Calculations with PBEsol in VASP are used to find the pressure at which the lattice parameter c of Si2GeN4 (R3m) comes to 13.6271 Å, within 0.0100 Å. The available runs cover 0, 4, 8 and 16 GPa and nothing in between.

At 0 GPa, the first calculation yields 13.7421 Å. So far the result is too high, and pressure usually shortens the lattice parameters. That points the search toward 8 GPa, where the value becomes 13.6218 Å. With the target reached within the tolerance, no further runs are needed. In total the search took two runs. To hit 13.6271 Å exactly, interpolation between the runs suggests a setting of about 7.65 GPa.